At what thickness of a film with (11-20) faces does Ga3AlAs4 (P3m1) have an ionisation energy of 5.821 eV, within 0.020 eV? Calculations with r2SCAN in VASP 6.6.1 answer this. Calculations are available only at the following settings: 4, 6, 8 and 10 Å.

A first calculation at 8 Å returns 5.528 eV. The result falls short of the target. To find the direction, a second run follows at 4 Å and yields 5.808 eV. Here the result is close enough to 5.821 eV to fall within the tolerance, which ends the search.